Calculations with PBEsol, run in Quantum ESPRESSO 7.5, are used to find the biaxial strain in the (0001) plane that gives AlGaO3 (R32) a minimum direct gap of 4.321 eV within 0.040 eV. Runs can be carried out at the following settings only: -2, -1, 0, +1 and +2 %.

The initial run at 0 % gives a value of 4.165 eV.

The result falls short of the target. To find which way to go, a further run is made at +2 %, which gives 3.688 eV.

A straight line through the last two runs reaches the target at about -0.7 %. The nearest setting available is -1 %, which gives 4.319 eV.

The target is 4.321 eV, and this result falls within the tolerance. The search ends after three runs.